Search over pressure for a chosen lattice parameter a of HfB2 (P6/mmm)

Runs with PBEsol in VASP 6.6.1 are used to find the pressure at which HfB2 (P6/mmm) reaches a lattice parameter a of 3.1156 Å. A deviation of up to 0.0020 Å is accepted. Calculations are available only at 0, 2.5, 5 and 10 GPa.

A first calculation at 0 GPa yields 3.1260 Å.

A result that is too high calls for a change of setting. The change is chosen because pressure usually shortens the lattice parameters. 2.5 GPa is taken next. It yields 3.1170 Å. This value is close enough to the target. The search is complete.